Screening crystals that contain calcium by density

This search goes through 13 crystals that contain calcium looking for a density of 6.0 g/cm³ within 0.2 g/cm³. The density of each candidate comes from a separate PBEsol calculation in the unnamed code.

To guide the choice, here is the known mean atomic mass of each candidate.

| candidate | structure | mean atomic mass (u) |
|---|---|---|
| SrCaSbI | Pmmm | 94 |
| Ca2In2O5 | Ima2 | 43 |
| BaCaZr2O6 | I-42m | 46 |
| CaPt2P2 | I4/mmm | 98 |
| Ca3GeS | Pnma | 45 |
| CaCu2S2 | P-3m1 | 46 |
| CaF2 | P-62m | 26 |
| CaCu2Si2 | I4/mmm | 45 |
| CaWPb2O6 | I4/m | 73 |
| CaCd | CsCl type | 76 |
| CaF2 | P4/mmm | 26 |
| CaF2 | rutile | 26 |
| CaHgF3 | R3c | 60 |

In earlier results for crystals that contain calcium, the density was mostly higher where the mean atomic mass was higher. We use that to pick the next candidate.

To begin, we calculate CaPt2P2 and obtain 9.8 g/cm³. We need to come down, so we try BaCaZr2O6, whose mean atomic mass of 46 u is lower. The calculation gives 5.5 g/cm³. The result is below the target. Next is CaHgF3, whose mean atomic mass is higher at 60 u, and it comes out at 6.0 g/cm³. The result lies within the tolerance, which makes this crystal the answer.